# Tuning the band gap of MgZnO2 (R-3m) by varying the strain along [0001] under uniaxial stress

For MgZnO2 (R-3m), the strain along [0001] under uniaxial stress was varied to bring the band gap to 2.600 eV, within 0.010 eV. Each run was a PBEsol calculation in FLEUR. Calculations could be done only for the settings -3, -2, -1 and 0 %, and no values between or beyond these were available.

The first run, at 0 %, gave 2.577 eV. With the first result too low at the outermost setting, only one direction was left to search. I then ran -2 %, and it gave 2.674 eV. Because the target lay between the values at -2 % and 0 %, the next run was placed at -1 %, in between, and it gave 2.628 eV. The search stopped with no setting inside the tolerance. Between the neighbouring settings -1 % and 0 % the result passed 2.600 eV, but neither point was near enough. The closest was 0 %, which gave 2.577 eV. Drawing a straight line between the two results gave roughly -0.5 % for the target.